## Finding the strain along [001] under uniaxial stress that gives GaCuW2O8 (P2) a target mean nearest-neighbour distance

At which strain along [001] under uniaxial stress does the mean nearest-neighbour distance of GaCuW2O8 (P2) come to 1.872 Å, within 0.001 Å? Calculations with r2SCAN in the unnamed plane-wave code answer the question. The data set contains runs at -3.6, -2.4, -1.2 and 0 % only.

We start at -1.2 % and obtain 1.875 Å.

Because the value is too high and stretching a crystal usually moves its atoms apart, the search chooses -3.6 % next. That run returns 1.868 Å.

The last two runs, joined by a straight line, point to about -2.2 %. The closest available setting, -2.4 %, gives 1.872 Å.

This lies within the tolerance, so the search stops.